For ZnCdO2 (R3m) I looked for the thickness of a film with (11-20) faces that gives a band gap of 0.880 eV, accepting a deviation of up to 0.020 eV. The calculations were done with PBEsol in VASP 6.6.1. The settings open to me are 5, 6.7, 8.4 and 10.1 Å. Nothing in between can be run.

My first setting was 10.1 Å, which gives 0.662 eV. I began at one end of the available settings. The value was too low, so the only settings left to try were on one side, and I continued with 6.7 Å. It gave 0.879 eV. The result is within tolerance of the target, so no further runs are needed. Total: two runs.